# Locating a crystal with a chosen density among crystals of space group Cmm2 that contain oxygen

The question here is which of 11 crystals of space group Cmm2 that contain oxygen has a density of 4.63 g/cm³ to within 0.10 g/cm³. We calculate the density candidate by candidate with PET-OMat-S, using UPET 0.3.1. Below, the candidates are listed together with their known mean atomic mass.

| candidate | mean atomic mass (u) |
|---|---|
| WMoO6 | 47 |
| Nb2RuWO8 | 50 |
| HfTi2NbO8 | 41 |
| VIr2RuO8 | 55 |
| Ti2VMoO8 | 31 |
| HfTaNbVO8 | 53 |
| NbIr2RuO8 | 59 |
| CrWO6 | 41 |
| TaNb2VO8 | 45 |
| Nb2IrWO8 | 57 |
| HfTi2VO8 | 38 |

In earlier results for crystals of space group Cmm2 that contain oxygen, candidates with a higher mean atomic mass mostly also had a higher density, so we let the mean atomic mass steer the search.

First in line is CrWO6. Its density is 5.05 g/cm³.

To bring the result down, we pick a crystal with a lower mean atomic mass, namely HfTi2VO8 (38 u), and obtain 5.64 g/cm³.

Against expectation, the value for HfTi2VO8 moved away from the target, so the mean atomic mass is only part of the picture. We continue nonetheless. To bring the result down, we pick a crystal with a lower mean atomic mass, namely Ti2VMoO8 (31 u), and obtain 4.69 g/cm³.

With 4.69 g/cm³, Ti2VMoO8 lies close enough to 4.63 g/cm³, and the search ends after three runs.